Which of these 8 crystals of space group P2_1 has a transverse speed of sound of 1.6 km/s, within 0.1 km/s? I calculate the transverse speed of sound one candidate at a time, with PBE in the unnamed code. Earlier calculations give the volume per atom of each candidate:

| candidate | volume per atom (Å³) |
|---|---|
| ZrSiN2O | 16.081 |
| HfSiN2O | 15.907 |
| SnCO4 | 11.942 |
| NiRuSi2 | 12.310 |
| SiGeN2O | 13.200 |
| Zr2TeSO2 | 17.354 |
| TiSiN2O | 14.383 |
| Ca2YInTe5 | 32.869 |

For crystals of space group P2_1, I know from earlier results that the transverse speed of sound is mostly lower when the volume per atom is larger. I pick candidates accordingly. I begin with TiSiN2O and get a transverse speed of sound of 4.1 km/s. The result is above the target, so the next pick has a larger volume per atom. That is Ca2YInTe5, with 32.869 Å³, and it gives 1.6 km/s. That matches 1.6 km/s, so the search ends here.